# Finding the strain along the line at right angles to a shortest lattice vector under uniaxial stress at which InSe (single layer) attains a chosen mean nearest-neighbour distance

Using PBE in VASP 6.6.1, I searched for the strain along the line at right angles to a shortest lattice vector under uniaxial stress at which the calculated mean nearest-neighbour distance of InSe (single layer) equals 2.673 Å to within 0.001 Å. Calculations can be carried out only at the following settings: -1.2, 0, +1.2 and +2.4 %.

My first run used 0 % and gave a value of 2.682 Å.

Given that stretching a crystal usually moves its atoms apart, and that the value so far was too high, the appropriate next setting was -1.2 %. At this setting I found 2.673 Å.

This lies within the tolerance around the target of 2.673 Å, so I ended the search after two runs.